The question was at which biaxial strain in the (010) plane the in-plane stress of CuSbSe2 (Pnma) reaches −1.812 GPa, to within 0.200 GPa. I've tried to answer it with PBE calculations in VASP. We can run at -2.4, -1.2, +1.2 and +2.4 %, but not at anything in between or beyond those.

A first calculation at +1.2 % came out at 0.808 GPa. Because more stretching needs more tensile stress, a value that is too high tells you which side of the range to search. I therefore went to −1.2 % and got −0.899 GPa. A straight line through the last two runs reaches the target at about −2.5 %. The nearest available setting is −2.4 %, which gave −1.841 GPa. That falls within the tolerance, so no further runs were needed.